Which of 11 films that contain titanium has a density of states near the Fermi level of 0.342 states/eV per atom, within 0.030 states/eV per atom? The density of states near the Fermi level is calculated with PBEsol in SIESTA 5.4.2, one candidate at a time.

The table below gives the mean nearest-neighbour distance of every candidate, taken from earlier calculations.

| candidate | crystal structure | film | mean nearest-neighbour distance (Å) |
|---|---|---|---|
| ZrTiNi2(010) | – | 10 Å, Ti at the surface | 2.4929 |
| ZrTiSiGe(100) | P2_1/m | 9.7 Å | 2.5691 |
| ZrTiSi2(100) | Pmn2_1 | 5.6 Å | 2.4945 |
| Ti2CuRu(110) | P4/mmm | 8.6 Å | 2.5593 |
| TiCuSb(10-10) | P6_3/mmc | 7.8 Å | 2.6541 |
| TiGaSb(100) | Fdd2 | 3.9 Å | 2.6246 |
| Ti2Al(11-20) | – | 9 Å, Al at the surface | 2.7871 |
| TiSi(010) | Cmmm | 4.1 Å | 2.6171 |
| Ti3CN2(001) | I4/mmm | 6.4 Å | 2.0732 |
| TiNiSi2(001) | Pmmn | 14.5 Å | 2.3621 |
| Ti2ZnSi(110) | Pmmm | 9.0 Å | 2.6229 |

For films that contain titanium, earlier results indicate that a larger mean nearest-neighbour distance mostly goes with a higher density of states near the Fermi level. The search uses this relation.

The search begins with Ti2CuRu(110), and the result is 0.955 states/eV per atom. The last value is too high. Choosing a smaller mean nearest-neighbour distance leads to TiNiSi2(001), with a mean nearest-neighbour distance of 2.3621 Å, which gives 0.590 states/eV per atom. Since the value exceeds the target, we turn to a crystal with a smaller mean nearest-neighbour distance, Ti3CN2(001) (2.0732 Å). Its result is 0.327 states/eV per atom. This matches the target of 0.342 states/eV per atom within the tolerance. The crystal sought has been found.